The task is to find, among 14 crystals that contain lithium, one with a density of 5.2 g/cm³ ± 0.3 g/cm³. Candidates are calculated one after another with LDA in GPAW. The table gives the known mean atomic mass of all candidates.

| candidate | structure | mean atomic mass (u) |
|---|---|---|
| Li5Zn2 | R-3m | 23.64 |
| LiGaO2 | R-3m | 27.17 |
| Li2SiO3 | Cmc2_1 | 14.99 |
| Li2InPt | F-43m | 80.95 |
| LiAgSe | half-Heusler | 64.59 |
| LiAlCu2 | Heusler | 40.25 |
| Li2GaRh | F-43m | 46.63 |
| Li2GaIr | F-43m | 68.96 |
| CaLi6Cl8 | Fm-3m | 24.35 |
| Li3Ag | Fm-3m | 32.17 |
| LiAuPd2 | Heusler | 104.19 |
| Li3BiO4 | I-43m | 36.72 |
| LiAl2Rh | Heusler | 40.95 |
| LiFeS2 | P-3m1 | 31.73 |

In earlier results for crystals that contain lithium, those with a higher mean atomic mass mostly also had a higher density. This trend is used to decide which candidate to try next. The first run is for Li2GaIr and gives 9.0 g/cm³. Because the last result exceeds the target, Li3Ag is taken next for its lower mean atomic mass of 32.17 u. Its result is 3.5 g/cm³. From the last two points, a straight line suggests a mean atomic mass of about 43.54 u. Among those left, LiAl2Rh is closest at 40.95 u. Its result is 5.2 g/cm³. With this the search is complete. This crystal meets the target of 5.2 g/cm³ within the tolerance.